For GaAlP2 (P-4m2), we search for the biaxial strain in the (100) plane that yields a mean nearest-neighbour distance of 2.368 Å, allowing a deviation of 0.002 Å. Each trial is a calculation with RPBE+D3 in GPAW 26.7.0. A run is possible at each of -2.4, -1.6, -0.8 and 0 %, and these are the only settings we can use.

At 0 %, the initial run gives a value of 2.379 Å. The result up to this point is too high. It is known that stretching a crystal usually moves its atoms apart, so the setting has to be shifted accordingly, and with -1.6 % the calculation gives 2.358 Å. Drawing a straight line through the two latest results, we expect the target near -0.84 %. We therefore run at -0.8 %, the closest setting available, and obtain 2.368 Å. This meets the target of 2.368 Å within the tolerance, and so the search is finished.